Let's find which pressure brings the volume per atom of Ga (Cmce) to 19.8 Å³, within 0.2 Å³. The calculations use PBE in VASP. The set of possible runs is limited to 0, 2, 4 and 8 GPa.

Starting at 0 GPa, the result is 20.3 Å³. The value so far is too high. We know that pressure lowers the volume per atom, so the next setting should lie on the side that corrects this. That points to 2 GPa, which gives 19.5 Å³. The search ends without a match. Settings 0 GPa and 2 GPa are neighbours, and the target of 19.8 Å³ lies between their results, but neither result is within the tolerance. The closer of the two is 2 GPa, at 19.5 Å³. Drawing a straight line between the two results, the target would be reached at about 1.2 GPa.